One candidate at a time, calculations with PET-OMAD-S+D3(BJ) in UPET 0.3.1 determine the volume per atom until one of 13 crystals that contain strontium gives 11.960 Å³ within 0.600 Å³. Each candidate comes with a known mean atomic mass, given below.

```
candidate            structure  mean atomic mass (u)
Sr2ZrTiO6                 Amm2                  41.0
SrSnS3                    Pnma                  60.5
SrHfTiPbO6                Pmmm                  61.7
Sr2SeS                  P4/mmm                  71.6
Na4SrCaV8O24              P422                  26.6
Sr2MgWO6                  I4/m                  47.9
Sr6ZnRu2O12               C2/m                  46.9
Ba3SrTa2O9            P6_3/mmc                  67.0
SrTiO3        cubic perovskite                  36.7
Na2SrV4O12              P4/nbm                  27.9
Sr3MgO4                  Pm-3m                  43.9
BaSrZr2O6                Fm-3m                  50.3
SrPbPI                    Pmm2                 113.2
```

For crystals that contain strontium, earlier results link a higher mean atomic mass to a larger volume per atom in most cases. The choice of the next candidate follows this trend.

The first result, for Ba3SrTa2O9, is 15.975 Å³. The result exceeds the target. The search moves to a lower mean atomic mass and takes SrSnS3 (60.5 u), which gives 21.216 Å³. With SrSnS3, the result drifts away from the target, so the rule based on the mean atomic mass does not hold here. Since the value lies above the target, the search picks SrTiO3, whose mean atomic mass of 36.7 u is lower. It gives 11.530 Å³. With this match, the search concludes after three runs.